The task is to find, among 12 crystals of space group R3m, one with a density of states at the Fermi level of 0.502 states/eV per atom within 0.020 states/eV per atom. Candidates are calculated one after another using PBEsol in the unnamed code. For each candidate the volume per atom is known from earlier work, and the values are shown below.

| candidate | volume per atom (Å³) |
|---|---|
| SmYO2F2 | 13.4 |
| Si2GeC | 14.7 |
| BePbAs2 | 23.1 |
| Mg2Pb2As3P | 28.2 |
| TlBAsP | 19.7 |
| NbSiC2 | 12.1 |
| BSbAsP | 20.3 |
| BBiAsP | 20.9 |
| BeGeAs2 | 19.6 |
| ZrTaNbVC4 | 10.8 |
| Be2Pb2As3P | 22.5 |
| Zn2Pb2As3P | 25.4 |

Among crystals of space group R3m, a larger volume per atom has mostly gone with a lower density of states at the Fermi level in earlier results. This helps us decide which candidate to try.

Our first candidate, Mg2Pb2As3P, gives 0.117 states/eV per atom. Too low. A smaller volume per atom should help, so Zn2Pb2As3P is next, with a volume per atom of 25.4 Å³. It gives 0.128 states/eV per atom. Since the value is too low, we try BBiAsP, whose volume per atom is smaller at 20.9 Å³. The result is 0.360 states/eV per atom. A linear estimate from the last two results suggests a volume per atom of about 18.1 Å³. Among those left, BeGeAs2 is nearest, with 19.6 Å³. Its result is 0.052 states/eV per atom. Contrary to the rule of thumb, BeGeAs2 takes us further from the target. Clearly the volume per atom does not decide everything, but we carry on. Since the value is too low, we try Si2GeC, whose volume per atom is smaller at 14.7 Å³. The result is 0.231 states/eV per atom. The result is below the target, so we move to a crystal with a smaller volume per atom. We choose NbSiC2 (12.1 Å³), which gives 0.499 states/eV per atom. That matches the target of 0.502 states/eV per atom within the tolerance, and the search is complete after six runs.